**Matching a desired elastic constant C13 across crystals of space group R-3m**

Which of 10 crystals of space group R-3m has an elastic constant C13 of 125.3 GPa, within 4.0 GPa? The elastic constant C13 is determined for one candidate at a time with UPET using PET-OMAD-S.

The volume per atom of each candidate is known from earlier calculations and is listed in the following table.

```
candidate  volume per atom (Å³)
NaN3                     14.651
Ag2Sb                    20.003
SnPbTe2                  32.202
Ta2SiC                   13.739
YTaC2                    12.818
Ga6As                    23.294
Hf2SiC                   15.264
Hf2AlC                   16.290
SrAs2C                   33.258
Co2PF                     9.967
```

The choice of candidates was guided by earlier results for crystals of space group R-3m, in which a larger volume per atom is mostly accompanied by a lower elastic constant C13. Beginning with SnPbTe2, one obtains an elastic constant C13 of 33.0 GPa. Since the target is undershot, the next candidate is Ag2Sb, whose volume per atom is smaller at 20.003 Å³, and it returns 70.3 GPa. Too low a result leads next to YTaC2, whose volume per atom of 12.818 Å³ is smaller, and the calculation gives 114.0 GPa. On a linear estimate from the two latest results, the target corresponds to a volume per atom of roughly 10.960 Å³, so Co2PF (9.967 Å³), the closest of those left, is calculated next and yields 126.2 GPa. This crystal is therefore the one that was sought, and the search ended there.